One of 13 films that contain scandium is to be identified whose ionisation energy comes to 4.004 eV, within 0.200 eV. The candidates are calculated in turn with r2SCAN+D3(BJ)-ATM in the unnamed code. Values of the band gap are available for every candidate from prior calculations. They are given in the table.

```
candidate        crystal structure                    film  band gap (eV)
YScInN3(010)                  Imm2                   7.1 Å            1.6
ScIn2Cu3O6(010)               C2/m                  14.8 Å            0.8
ScAlN2(110)                 P4/mmm                  19.3 Å            1.4
Sc2TaNbO8(010)                Cmmm                  10.4 Å            2.5
YSc4GaN6(110)                    –  9 Å, Ga at the surface            0.8
Sc3InN4(110)                P4/mmm                  11.4 Å            1.2
LaScO3(001)                   Pnma                   5.6 Å            3.9
ScHfTaO6(100)               P4_2nm                   7.2 Å            3.9
CuScO2(11-20)                 R-3m                   6.4 Å            2.5
YSc2N3(001)                   Cmcm                   4.7 Å            1.0
ScN(001)                 rock salt                   6.8 Å            0.5
ScVO4(001)                  I4_1/a                  13.2 Å            2.8
Sc6TeO12(11-20)                R-3                   9.2 Å            3.8
```

Earlier results for films that contain scandium show that those with a larger band gap mostly have a higher ionisation energy. This guides the choice of the next candidate.

The first calculation, for ScAlN2(110), yields an ionisation energy of 3.733 eV. Being below the target, the result points to a crystal with a larger band gap. For Sc2TaNbO8(010), with 2.5 eV, the calculation gives 7.326 eV. A linear estimate from the last two results puts the target near a band gap of 1.5 eV. The closest remaining candidate is YScInN3(010), with 1.6 eV, which yields 3.927 eV. The crystal sought has thereby been found, after three runs in total.